Task: find the share of Ni replaced by Ag at which the shear modulus of MgNiSb (half-Heusler) reaches 34.64 GPa within 2.00 GPa, using PET-OMAD-S calculations in UPET. The available settings are 0, 25, 50, 75 and 100 %, and no others.

Start at 0 %, which gives 47.73 GPa.

Since the first run, at an end setting, already gave a value that is too high, only one side is left. Next: 25 %, giving 40.14 GPa.

A linear estimate puts the target at about 43 %, so 50 % is next and gives 35.05 GPa.

This matches 34.64 GPa within the tolerance. The search ends after three runs.